The task is to find which of 9 crystals of space group R-3m has an effective hole mass of 0.71 mₑ, within 0.01 mₑ. The effective hole mass is calculated for one candidate at a time with PBEsol in the unnamed code.

From previous calculations, the following values of the minimum direct gap are known for the candidates.

```
candidate,minimum direct gap (eV)
NaBiO2,1.52
Zr2Hf2SnO10,3.17
Si3Ge3N8,1.65
GaCuS2,1.37
Sn2SeS3,0.63
Na4HgAs2,0.70
Na4HgSb2,0.85
Cs2Sn2O3,0.86
Sc2InBN4,1.93
```

In earlier work on crystals of space group R-3m, crystals with a larger minimum direct gap have mostly shown a larger effective hole mass. The next candidate is chosen with this in mind.

First, Na4HgAs2 was calculated, giving 0.58 mₑ. As the value is too low, the search moved to a larger minimum direct gap, choosing Na4HgSb2 (0.85 eV). The calculation gave 0.50 mₑ. The rule of thumb did not hold for Na4HgSb2, whose result lies further from the target. The minimum direct gap alone is not decisive, so the search proceeds. As the value is too low, the search moved to a larger minimum direct gap, choosing GaCuS2 (1.37 eV). The calculation gave 0.60 mₑ. The straight line through the two latest results met the target at a minimum direct gap of about 1.94 eV, and Sc2InBN4, at 1.93 eV, was the nearest candidate left. It gave 0.71 mₑ. Sc2InBN4 gives 0.71 mₑ, which satisfies the target of 0.71 mₑ. This concludes the search, which required four runs.